## Matching a prescribed minimum direct gap within a set of crystals that contain bromine

Calculations with GFN1-xTB in tblite are used, one candidate at a time, to find which of 11 crystals that contain bromine has a minimum direct gap of 2.612 eV to within 0.030 eV. From earlier calculations, the volume per atom is available for every candidate. These values appear in the table that follows.

```
candidate,volume per atom (Å³)
Ag2BrCl (R-3m),23.384
Ag2IBr (P4/nmm),27.117
AgBr (zinc blende),31.627
Ag3Br2Cl (P-3m1),23.954
Ag4BrCl3 (P4/mmm),19.901
CuBr (zinc blende),24.501
Ag4Br3Cl (Pm-3m),24.371
LiAg3Br4 (C2/m),23.476
Cu3AgBr4 (P-43m),26.087
NaAg4Br5 (C2/m),24.696
CuAgBr2 (R3m),27.720
```

Earlier results for crystals that contain bromine show that those with a larger volume per atom mostly have a larger minimum direct gap. This guides the choice among the candidates. Starting with Ag2BrCl, the calculation gives 1.786 eV. Too low a result points to a larger volume per atom, and CuAgBr2, at 27.720 Å³, is calculated next, yielding 2.131 eV. With the value too low, AgBr follows, having a larger volume per atom of 31.627 Å³. It gives 2.607 eV. This meets the target: AgBr gives 2.607 eV, reached after three runs.